Goal: an electron affinity of 4.325 eV for ZrNCl (single layer), within 0.040 eV, by choice of biaxial strain in its plane. The runs are done with HSE06@PBE in GPAW. Structure relaxation was done separately, with PBEsol, before these runs. The calculations can be set up for the following settings and no others: -2.4, -1.2, 0, +1.2 and +2.4 %.

At 0 %, the first calculation yields 3.955 eV. Since the value is too low and the direction is unknown, we try +1.2 %. This gives 4.149 eV. The last two runs define a line that meets the target near +2.3 %. Running at +2.4 %, the nearest setting, gives 4.334 eV. The deviation from the target of 4.325 eV is within the tolerance, so no further runs are needed.

The table below lists all runs described above, in the order in which they were made.

```json
[
  {"strain (%)": 0, "electron affinity (eV)": 3.955},
  {"strain (%)": 1.2, "electron affinity (eV)": 4.149},
  {"strain (%)": 2.4, "electron affinity (eV)": 4.334}
]
```